**Finding a target density among crystals that contain silicon**

Among 11 crystals that contain silicon, we want one whose density is 4.9 g/cm³, within 0.2 g/cm³. The density is calculated for each candidate in turn, with PBE in VASP 6.6.1. The mean atomic mass of each candidate is already known and is listed below.

```
candidate     structure  mean atomic mass (u)
YAlRu3Si       P6_3/mmc                  74.5
Ni8Si3Ge             Pm                  52.2
ZrVSi            P4/nmm                  56.8
SiCO4              P2_1                  17.3
PtSi        zinc blende                 111.6
Si4Ge6SnPb           Pm                  72.8
Pt2MoSi3         Pmc2_1                  95.1
HfSiGe2O8          Pmmm                  40.0
Rb2PtSi2          P-3m1                  84.4
Ru2SiGe         Heusler                  75.7
La3AgSiS7          P6_3                  64.8
```

For crystals that contain silicon, earlier results point to a trend: the mean atomic mass and the density mostly rise together. So a higher mean atomic mass suggests a higher density, and we pick accordingly. Starting with La3AgSiS7, we get a density of 4.6 g/cm³. Too low. Next is Si4Ge6SnPb, whose mean atomic mass is higher at 72.8 u, and it gives 4.9 g/cm³. This is the crystal we were looking for, so the search stops after two runs.